SnPbTeS (Pmmn), density. Want 6.75 g/cm³, within 0.01 g/cm³. Will scan strain along [001] under uniaxial stress. PET-OMat-S calculations in UPET 0.3.1. The available settings are -1.2, 0, +1.2 and +2.4 %. Nothing in between can be run.

Initial setting 0 %. Got 6.72 g/cm³. Value too low at this point. Stretching a crystal usually lowers its density, so we try -1.2 % next. The run gives 6.75 g/cm³. Close enough to 6.75 g/cm³. Search done after two runs.